### Search for a given band gap among crystals that contain cadmium

Among 12 crystals that contain cadmium, one with a band gap of 0.31 eV, within 0.05 eV, was sought. Candidates were calculated one after another with PBE+D3(BJ), using CP2K.

The following table lists the formation energy of every candidate, as obtained in earlier calculations.

| candidate | structure | formation energy (eV/atom) |
|---|---|---|
| Ba2CdSnH8 | P4mm | −0.160 |
| Cd2SeS | Cc | −0.614 |
| In2CdSe4 | I-42m | −0.550 |
| MgZn2CdSe4 | Cm | −0.749 |
| SrCd3O4 | Pm-3m | −1.502 |
| K4Zn3CdO6 | P1 | −1.372 |
| CdSe | wurtzite | −0.546 |
| Cd3HgSe2S2 | Pmm2 | −0.498 |
| MgCdSn2O6 | R3 | −1.706 |
| Cd3Te2Se | P31m | −0.499 |
| CdHgTeSe | Pmm2 | −0.278 |
| CaCdGe | P-62m | −0.545 |

For crystals that contain cadmium, earlier results indicated that the band gap was mostly smaller where the formation energy was higher. This rule guided the search.

CdHgTeSe was calculated first. Its band gap was 0.00 eV. A candidate with a lower formation energy was needed because the result was too low. In2CdSe4, with −0.550 eV/atom, gave 0.70 eV. Taking a linear estimate through the two latest results, the target corresponded to a formation energy of about −0.398 eV/atom. Cd3HgSe2S2 came nearest with −0.498 eV/atom and gave 0.31 eV. With this result the crystal sought was found, and no further candidates were calculated.